I want to know at which pressure the lattice parameter c of AlB2As3 (P-6m2) comes to 20.174 Å, within 0.080 Å. To find out, I run PBE+D3(BJ) calculations in VASP. The settings at which I am able to carry out runs are 0, 2, 4, 6 and 8 GPa.

I start with a run at 0 GPa and obtain 21.212 Å. My result is too high at this point. Since pressure usually shortens the lattice parameters, the next setting should be 4 GPa. It gives 20.171 Å.

The result is close enough to the target, so I end the search after two runs. Interpolating between the runs, I would reach exactly 20.174 Å at about 3.99 GPa.